Finding the pressure that gives SrFe2As2 (I4/mmm) a wanted mean nearest-neighbour distance

The task: find the pressure at which SrFe2As2 (I4/mmm) has a mean nearest-neighbour distance of 2.4776 Å, to within 0.0030 Å. Each run is an r2SCAN calculation in VASP 6.6.1. Keep in mind that runs can be done at 0, 2.5, 5 and 10 GPa and nowhere in between.

At 0 GPa, the first result is 2.4873 Å. Because pressure usually brings the atoms closer together, a value that is too high points to 5 GPa. That run gives 2.4579 Å. Draw a straight line through the last two results: it hits the target near 1.6 GPa. The nearest setting we can use is 2.5 GPa, and it gives 2.4716 Å. The target 2.4776 Å falls between the results of the neighbouring settings 0 GPa and 2.5 GPa. Both are outside the tolerance, so no setting succeeds. The nearest is 2.5 GPa with 2.4716 Å, and a line through both results crosses the target at roughly 1.5 GPa.

The table below lists all runs described above, in the order in which they were made.

| pressure (GPa) | mean nearest-neighbour distance (Å) |
|---|---|
| 0 | 2.4873 |
| 5 | 2.4579 |
| 2.5 | 2.4716 |